Among 10 crystals of space group C2/c, one with a density of 5.776 g/cm³, within 0.200 g/cm³, was to be found. Candidates were calculated one at a time with PBEsol in VASP. Known values of the mean atomic mass for all candidates are listed below.

| candidate | mean atomic mass (u) |
|---|---|
| V3O5 | 29 |
| HfTi2CN2 | 52 |
| Na2Co3P2Cl2 | 40 |
| RbReN2F2 | 56 |
| LaB3O6 | 27 |
| InCuW2O8 | 56 |
| ZnSe2O5 | 38 |
| La2SO6 | 45 |
| CrSeO4 | 32 |
| Zn2Te3O8 | 49 |

Earlier results for crystals of space group C2/c show that those with a higher mean atomic mass mostly have a higher density, and this was used to guide the choice of candidates. For La2SO6, the first candidate, the density came out as 5.575 g/cm³. Too low a result was obtained, and the next candidate, Zn2Te3O8, was picked for its higher mean atomic mass of 49 u. Its result is 5.649 g/cm³. This agrees with the target of 5.776 g/cm³ within the tolerance, and the search was concluded with this crystal. In total, two runs were made.